# Which biaxial strain in the (0001) plane gives the target density in Ti3TaCo12 (R-3m)

Aim: find the biaxial strain in the (0001) plane at which Ti3TaCo12 (R-3m) has a density of 9.89 g/cm³, within 0.03 g/cm³. Method: LDA, run in Quantum ESPRESSO. Runs are possible only at -1.2, 0, +1.2 and +2.4 %.

First run at 0 %: the result is 9.95 g/cm³.

So far the result is too high. It is known that stretching a crystal usually lowers its density. The search therefore moves to +1.2 %, which gives 9.78 g/cm³. The results for 0 % and +1.2 % lie on either side of 9.89 g/cm³. These are adjacent settings, so there is nothing left to try, and neither is within the tolerance. Of the two, 0 % comes closer with 9.95 g/cm³. Interpolating linearly gives about +0.4 % for the target.